The search covered 8 crystals of space group R3m that contain platinum, and the aim was a maximum zone-centre phonon frequency without LO shift of 245.8 cm⁻¹, within 4.0 cm⁻¹. The maximum zone-centre phonon frequency without LO shift was obtained for each candidate in turn with SevenNet-0 in SevenNet.

Earlier calculations had already given the volume per atom for every candidate. These values are collected below.

```json
[
  {"candidate": "Ti4CrFe2Pt", "volume per atom (Å³)": 13.8},
  {"candidate": "Ti5Pt5Si2Ge3", "volume per atom (Å³)": 17.6},
  {"candidate": "La2PdPtBi2", "volume per atom (Å³)": 28.3},
  {"candidate": "Sc2PdPtBi2", "volume per atom (Å³)": 23.2},
  {"candidate": "CaPt3PbO8", "volume per atom (Å³)": 14.2},
  {"candidate": "Hf2NiPtGe2", "volume per atom (Å³)": 18.2},
  {"candidate": "Lu2GaPt8Sb", "volume per atom (Å³)": 18.4},
  {"candidate": "Cu3AgPt", "volume per atom (Å³)": 14.2}
]
```

The selection was guided by earlier results for crystals of space group R3m that contain platinum, in which the maximum zone-centre phonon frequency without LO shift was mostly lower where the volume per atom was larger. The first candidate was Cu3AgPt, whose maximum zone-centre phonon frequency without LO shift came out at 228.4 cm⁻¹. As the value was below the target, Ti4CrFe2Pt was calculated next, having a smaller volume per atom, 13.8 Å³. It gave 247.0 cm⁻¹. With this, the crystal in question had been found, and the search concluded.